Using LDA in VASP 6.6.1, I search for the strain along [100] under uniaxial stress that gives Si5Sn2C (Cmm2) a volume per atom of 19.804 Å³, with a tolerance of 0.010 Å³. Calculations can be run at -3, -2, -1 and 0 %, but not at values in between or beyond these.

The run at 0 % comes first and gives 19.884 Å³.

So far the result has been too high. Stretching a crystal usually gives it more volume, which is why I chose -2 % for the next run. The result was 19.711 Å³.

From the last two runs, a linear estimate gives roughly -0.9 %. I use -1 %, as close as the settings allow, and get 19.805 Å³.

This result is close enough to the target of 19.804 Å³, and I end the search after three runs.